To identify the strain along [010] under uniaxial stress giving a density of 12.154 g/cm³ (tolerance 0.005 g/cm³) for FeCoNiPt (Pmmm), we performed MACE-MPA-0 calculations in MACE at several settings. Runs are available at -1.5, -0.75, 0, +0.75 and +1.5 % and at no other settings.

Starting at −0.75 %, we obtain 12.164 g/cm³. Given that stretching a crystal usually lowers its density, and that the value found so far is too high, the search continues at +0.75 %. The result there is 12.111 g/cm³. The results at −0.75 % and +0.75 % enclose the target. A run at the intermediate setting 0 % gives 12.139 g/cm³. No available setting meets the tolerance. The target, 12.154 g/cm³, lies between the results for the neighbouring settings −0.75 % and 0 %, of which −0.75 % comes closer, at 12.164 g/cm³. Interpolating linearly between them places the target at approximately −0.45 %.